## Worked example: the strain along [11-20] under uniaxial stress at which Hg2TeSe (P3m1) reaches a given volume per atom

Worked exercise: using Stillinger-Weber in LAMMPS 22 Jul 2025, determine the strain along [11-20] under uniaxial stress for which the volume per atom of Hg2TeSe (P3m1) equals 30.701 Å³ to within 0.020 Å³. We are restricted to the settings -2.4, -1.2, 0, +1.2 and +2.4 %, since runs are possible at these and at no others.

We begin at 0 % and obtain 30.835 Å³.
It is known that stretching a crystal usually gives it more volume. With the present result too high, that points us towards -2.4 %, and the calculation there gives 30.592 Å³.
Drawing a straight line through the two most recent results, we expect the target near -1.3 %. We therefore run at -1.2 %, the closest setting to hand, and obtain 30.715 Å³.
This lies within the tolerance, so we are finished after three runs.